This brief looks for the strain along [001] under uniaxial stress at which Na4SnO4 (P-1) has a volume per atom of 14.918 Å³, to within 0.020 Å³. The calculations use PBEsol and are run with the unnamed plane-wave code. For reference, the available settings are -4.5, -3, -1.5 and 0 %, and no others.

The search starts at 0 %, with a result of 14.969 Å³.
The current value is too high. From physics, stretching a crystal usually gives it more volume, so the search steps to -1.5 %. This gives 14.883 Å³.
The search stops here with no setting found. The target of 14.918 Å³ falls between the results for the neighbouring settings -1.5 % and 0 %, but both miss the tolerance. The closest result is 14.883 Å³, for -1.5 %. Between them, a straight line reaches the target at about -0.9 %.